A search through crystals that contain nitrogen for a wanted electronic permittivity

This part of the report searches 16 crystals that contain nitrogen for one with an electronic permittivity of 5.045, within 0.200, and the electronic permittivity of each candidate is calculated in turn with r2SCAN+D3(BJ)-ATM in the unnamed code.

From earlier calculations, the band gap is available for every candidate, as shown in the following table.

```
candidate,band gap (eV)
Sc4InN5 (I4/m),1.32
Zr2N2O (I4/mmm),2.05
BN (zinc blende),5.01
Al2GaInN4 (I-4),2.59
Ge3N4 (Fd-3m),2.71
ZnAlNO (Pmc2_1),2.51
Zr3Ge3N8 (Imm2),1.16
Si3N4 (Fd-3m),4.06
ZnCd2C3N6 (C2/m),2.73
AlN (wurtzite),4.94
ZrTiN2O (I4mm),1.37
Ca2H3NO6 (P-62m),3.35
Si3N4 (P31c),5.35
ScBN2 (R-3m),0.52
CaAlNO (Pmc2_1),2.33
Sc4AlN5 (C2/m),0.59
```

Earlier results for crystals that contain nitrogen show that those with a larger band gap mostly have a lower electronic permittivity, and this trend was used to guide the choice of candidates.

1. The first calculation was done for ScBN2, and the result is 9.835.
2. This is too high, so the next candidate should have a larger band gap: Si3N4 (Fd-3m), with a band gap of 4.06 eV, which gives 4.887.

Since this result lies within the tolerance, this crystal is the one being looked for, and the search was complete after two runs.